# Finding the share of Mo replaced by W that gives MoSn2 (P6_222) its target formation energy

At which share of Mo replaced by W does the formation energy of MoSn2 (P6_222) hit 0.4475 eV/atom, within 0.0200 eV/atom? We find out by running r2SCAN calculations in the unnamed plane-wave code. The choice is restricted to the settings we can actually run, which are 0, 33.3, 66.7 and 100 %.

First up is 0 %, giving 0.2247 eV/atom. Run one was already at the end of the range, and the value was too low. That leaves one direction to go, so the next run used 33.3 %. Result: 0.3367 eV/atom. The straight line through the two most recent runs hits the target around 66 %. At 66.7 %, the nearest available setting, we get 0.4516 eV/atom. This one is within tolerance. 66.7 % gives 0.4516 eV/atom against a target of 0.4475 eV/atom, found in three runs.

To keep things easy to follow, all runs so far are collected below in the order they were done.

```
share replaced (%)  formation energy (eV/atom)
0                                       0.2247
33.3                                    0.3367
66.7                                    0.4516
```